# The density of Mo4Te7Se (Cm) as a function of biaxial strain in the (100) plane

At which biaxial strain in the (100) plane does the density of Mo4Te7Se (Cm) reach 7.533 g/cm³, within 0.030 g/cm³? I answer this question with calculations using r2SCAN+rVV10 in VASP 6.6.1. The available data are limited to the settings -3.6, -2.4, -1.2 and 0 %.

At 0 %, the starting point, the result is 7.454 g/cm³. The value so far is too low. Since stretching a crystal usually lowers its density, I move to -1.2 %, which gives 7.587 g/cm³. Between -1.2 % and 0 %, which are adjacent among the available settings, the result passes through 7.533 g/cm³, but neither setting gives a value within the tolerance. I therefore report -1.2 % as the closest, with 7.587 g/cm³. Linear interpolation places the target at about -0.7 %.